## Which biaxial strain in the (0001) plane gives MoSi2C3 (P3m1) the wanted mean nearest-neighbour distance

This search looks for the biaxial strain in the (0001) plane that gives MoSi2C3 (P3m1) a mean nearest-neighbour distance of 1.9219 Å, within 0.0007 Å. Each run is a calculation with PET-OMat-S in UPET 0.3.1. The calculations could be run only at 0, +0.5, +1 and +1.5 %.

The first run, at +1 %, gives 1.9272 Å. A known effect guides the next step: stretching a crystal usually moves its atoms apart. The value so far is too high. So the search moves to +0.5 %. That run gives 1.9222 Å. It lies within the tolerance of the target. No further run is needed.